Among 11 crystals that contain indium, we want one whose bulk modulus is 71 GPa, within 4 GPa. The bulk modulus is calculated for each candidate in turn, with MACE-MPA-0 in MACE. From earlier calculations, the candidates have the following values of formation energy:

```
candidate           formation energy (eV/atom)
Al2GaIn4As7 (R3m)                        −0.30
Ga3InN4 (Cm)                             −0.35
InTlTe2 (I4/mcm)                         −0.40
Sc3GaIn2N6 (C2/m)                        −0.84
InPd2Sb (Pmma)                           −0.47
AlGaIn2Sb4 (P-42m)                       −0.14
GaIn4As4P (I-4m2)                        −0.25
AlIn2As2N (P3m1)                         −0.09
In4Cu (Ccce)                              0.01
ScInFeS4 (Imma)                          −0.90
Ga3In2Sb5 (R3m)                          −0.13
```

Within crystals that contain indium, the bulk modulus is mostly lower when the formation energy is higher, based on earlier results. We lean on that here. The first candidate is Ga3InN4, and its bulk modulus comes out at 141 GPa. Above target, so on to In4Cu, where the formation energy is higher (0.01 eV/atom). It gives 42 GPa. The straight line through the two most recent results hits the target at about −0.10 eV/atom in formation energy. Nearest remaining is AlIn2As2N, at −0.09 eV/atom, giving 72 GPa. This crystal fits the requirement, which wraps up the search after three runs.